This workflow searches for the biaxial strain in the (001) plane that brings the mean nearest-neighbour distance of CsCdIF2 (Pmmm) to 2.674 Å (tolerance 0.001 Å). Each run is a PET-OMat-S calculation in UPET 0.3.1. No intermediate settings are available, as runs are limited to -1, -0.5, 0, +0.5 and +1 %.

The first run, at 0 %, gives 2.668 Å. At this point the result is too low. It is known that stretching a crystal usually moves its atoms apart, so the search moves to +0.5 %, obtaining 2.674 Å. This meets the target of 2.674 Å within the tolerance, which concludes the search.